For PdReTe4 (P-3m1), the pressure is sought at which the mean nearest-neighbour distance equals 2.6833 Å to within 0.0020 Å. The mean nearest-neighbour distance is calculated with rev-vdW-DF2 using VASP 6.6.1. Calculations could be carried out only at the following settings: 0, 1.5, 3 and 6 GPa.

At 0 GPa, the result was 2.7015 Å. Since the value so far is too high and pressure usually brings the atoms closer together, the search continued with 1.5 GPa. This run gave 2.6920 Å. The last two results, joined by a straight line, indicate roughly 2.9 GPa. At 3 GPa, the closest setting, the result was 2.6831 Å. This result falls within the accepted tolerance around the target of 2.6833 Å. No further setting was tested.